Hunting through crystals of three elements for a target effective electron mass

Among 12 crystals of three elements, I looked for an effective electron mass of 0.51 mₑ to within 0.01 mₑ, calculating one candidate at a time with PBE+D3 in VASP. All structures were first relaxed with PBEsol, and the calculations start from those. The table below lists the minimum direct gap for every candidate, taken from earlier calculations.

| candidate | structure | minimum direct gap (eV) |
|---|---|---|
| Rb4HCl3 | P4/mmm | 3.6 |
| LaAlO3 | Imma | 3.9 |
| AlGa5N6 | P3m1 | 2.2 |
| Sr3AsCl3 | Pm-3m | 1.5 |
| K2Na3Cl5 | I4/mmm | 5.0 |
| Sr3SbCl3 | Pm-3m | 1.6 |
| AlInS3 | R3c | 1.8 |
| BaCaF4 | R-3m | 6.8 |
| SnPI | Cm | 0.6 |
| CsPbI3 | I4/mcm | 1.4 |
| Ge3SnO8 | Cmmm | 1.2 |
| Sr3NCl3 | Pm-3m | 1.1 |

Among crystals of three elements, earlier results suggest that a larger minimum direct gap mostly goes with a larger effective electron mass. That gave me a way to choose.

First up is CsPbI3, with an effective electron mass of 0.18 mₑ. The result is below the target, so I picked K2Na3Cl5, whose minimum direct gap is larger at 5.0 eV. It gives 0.43 mₑ. The linear estimate from the last two results is a minimum direct gap of about 6.2 eV. BaCaF4, with 6.8 eV, is nearest among those left and gives 0.51 mₑ. That value is what I was looking for, so the search ends with this crystal.